## Finding the biaxial strain in the (010) plane that gives Ti2NbGe6 (C222) a chosen density

The aim here is to find the biaxial strain in the (010) plane that gives Ti2NbGe6 (C222) a density of 7.368 g/cm³, within 0.020 g/cm³. All runs use r2SCAN, in GPAW 26.7.0. Runs are available only at -3, -2, -1 and 0 %.

At 0 %, the first run gives 7.267 g/cm³. So far the value is too low. It is known that stretching a crystal usually lowers its density. The search therefore moves to −2 %, which gives 7.498 g/cm³. A straight line through the last two points crosses the target at about −0.9 %. The run at −1 %, the nearest setting, gives 7.381 g/cm³. The target is met at −1 %, with 7.381 g/cm³. In total, three runs were made.